## Finding the strain along [001] under uniaxial stress at which Ge2Sb2Te5 (Cm) reaches a target transverse strain

The target for Ge2Sb2Te5 (Cm) is a transverse strain of −0.188 %, within 0.040 %. The setting to find is the strain along [001] under uniaxial stress, and PBEsol calculations in VASP are used for it. The choice is limited to -2.4, -1.2, +1.2 and +2.4 %. Settings in between can't be run.

We start at +2.4 % and get −0.372 %. So far the result is too low. We know that a crystal that is stretched in one direction usually shrinks across it. That points to −1.2 %, which gives 0.174 %. Going by a straight line through the last two results, the target should be near +1.2 %. At +1.2 %, the nearest setting, we get −0.171 %. The search ends at +1.2 %, where −0.171 % is close enough to −0.188 %.